Calculations with PBEsol in the unnamed code are used to find the strain along [100] under uniaxial stress at which Cd2Ge2AsP3 (C2) has a volume per atom of 22.970 Å³, within 0.020 Å³. The workflow accepts -2, -1, 0, +1 and +2 % as settings and no others.

A first calculation at 0 % gives 22.785 Å³.

The result is too low, and because stretching a crystal usually gives it more volume, the search moves to +2 %. This run gives 22.962 Å³.

That lies within the tolerance, which ends the search.